**Finding the biaxial strain in the (001) plane that gives RbBr (rock salt) the wanted density**

Goal: the biaxial strain in the (001) plane that brings the density of RbBr (rock salt) to 3.30 g/cm³, within 0.01 g/cm³. Each run is a calculation with PBEsol in VASP. The calculations can be set up at -1, 0, +1 and +2 %, and at no other settings.

The first run, at 0 %, gives 3.42 g/cm³.

The value so far is too high. Since stretching a crystal usually lowers its density, the next run moves to +2 %, which gives 3.30 g/cm³.

The target of 3.30 g/cm³ is now met within the tolerance, so the search ends after two runs.